Using MACE with MACE-MPA-0, we search for the biaxial strain in the (0001) plane at which SiC4 (R3m) reaches a strain normal to the plane of 0.706 %, within 0.060 %. Calculations are available only at the following settings: -2, -1, +1 and +2 %.

A first run at +1 % yields -0.282 %. The value so far is too low. Since a crystal that is stretched in a plane usually gets thinner across it, the next setting should lie on the side this indicates, so we try -2 %. It gives 0.704 %. That is close enough to 0.706 %, and the search stops after two runs.